# A search for a given band gap among crystals with the chalcopyrite structure

Which of 8 crystals with the chalcopyrite structure has a band gap of 0.20 eV, within 0.04 eV? The band gap is calculated with PBEsol in the unnamed plane-wave code, one candidate at a time.

Known from earlier calculations, the shortest interatomic distance of each candidate is given in the following table.

| candidate | shortest distance (Å) |
|---|---|
| GaAgSe2 | 2.426 |
| ZnSiP2 | 2.255 |
| CdGeAs2 | 2.447 |
| GaCuSe2 | 2.381 |
| ZnGeAs2 | 2.436 |
| ZnSnP2 | 2.360 |
| AgInTe2 | 2.746 |
| ZnGeP2 | 2.334 |

To pick the next candidate, we use a trend seen in earlier results for crystals with the chalcopyrite structure: a larger shortest interatomic distance mostly comes with a smaller band gap.

We start with ZnSiP2. Its band gap comes out as 1.16 eV.

Since the result is too high, we pick a crystal with a larger shortest interatomic distance, namely CdGeAs2 (2.447 Å), and get 0.13 eV.

Next, a linear estimate from the last two results gives a shortest interatomic distance of about 2.434 Å, so ZnGeAs2 (2.436 Å) is calculated. It gives 0.16 eV.

This crystal matches the target of 0.20 eV within the tolerance, so it is the one we were looking for.